Thickness of a film with (110) faces as a means to set the band gap of CsRbPtCl6 (F-43m)

The question is at which thickness of a film with (110) faces the band gap of CsRbPtCl6 (F-43m) reaches 2.283 eV, within 0.020 eV. Calculations with PBE in ABINIT 10.8.3 answer it. Values can be obtained at 3.7, 7.4, 11 and 14.7 Å, but not in between.

The first setting is 11 Å. It gives 1.892 eV.

The result is too low, but one run cannot show which way to move. A second run at 7.4 Å gives 2.131 eV.

The direction was right, but the step was too small. A run further on, at 3.7 Å, gives 2.270 eV.

This meets the target of 2.283 eV within the tolerance. The search is complete.